# Finding a crystal with a set transverse speed of sound among crystals that contain arsenic

Goal: find among 17 crystals that contain arsenic a crystal whose transverse speed of sound is 2.619 km/s, within 0.060 km/s. Each candidate was calculated separately with PET-OMAD-S in UPET.

We used the known mean atomic mass of the candidates, listed here.

| candidate | structure | mean atomic mass (u) |
|---|---|---|
| GaInSbAs | Pmm2 | 95 |
| AlGa2InAs2N2 | Cm | 57 |
| Al2Ga2InSb4As | C2 | 87 |
| Ga7As5P2 | R3m | 66 |
| Al3SbAs2 | Cm | 59 |
| Al7As5P2 | R3m | 45 |
| Mo2AsN | P-6m2 | 70 |
| Al4In4Sb7As | Fmm2 | 93 |
| BaFe2As2 | I4/mmm | 80 |
| Ga5AsP4 | I-4m2 | 55 |
| In4AsP3 | R3m | 78 |
| Al4GaSb4As | Cm | 74 |
| SrAl2As2 | P6_3/mmc | 58 |
| BeSnAs2 | I-42d | 69 |
| In7Sb4As3 | Cm | 108 |
| Nb2AsC | P6_3/mmc | 68 |
| ScTaIn2As2 | F222 | 101 |

Earlier results had shown that, for crystals that contain arsenic, the mean atomic mass and transverse speed of sound mostly move in opposite directions, a higher mean atomic mass going with a lower transverse speed of sound. This informed the choice.

A first calculation for Mo2AsN gave 3.635 km/s. This was too high, so a crystal with a higher mean atomic mass came next: ScTaIn2As2, whose mean atomic mass is 101 u. It gave 2.493 km/s. Joining the last two results by a straight line gave a mean atomic mass of about 98 u. We took GaInSbAs, the nearest remaining candidate at 95 u, and got 2.099 km/s. Against the rule of thumb, GaInSbAs took the result further from the target. The mean atomic mass alone did not decide it, and we continued. Since the result was too low, we chose In4AsP3, with a lower mean atomic mass (78 u). Its result was 2.446 km/s. This was too low, so a crystal with a lower mean atomic mass came next: Al4GaSb4As, whose mean atomic mass is 74 u. It gave 2.587 km/s. It was within the tolerance, so this crystal was the one sought and the search stopped.